# Dependence of the mean nearest-neighbour distance of C (single layer) on the biaxial strain in its plane

To find the biaxial strain in its plane for which the mean nearest-neighbour distance of C (single layer) is 1.46 Å (within 0.01 Å), I ran a series of PET-MAD-S 1.6 calculations in UPET. Only -3, -1.5, 0, +1.5 and +3 % can be used as settings.

A first run at 0 % results in 1.41 Å. The value so far is too low. Since stretching a crystal usually moves its atoms apart, I moved to +1.5 %, which gave 1.44 Å.

Drawing a straight line through the two most recent results puts the target at roughly +2.5 %. The nearest setting I can use is +3 %. It gives 1.46 Å. That is close enough to the target of 1.46 Å, and no further runs were needed.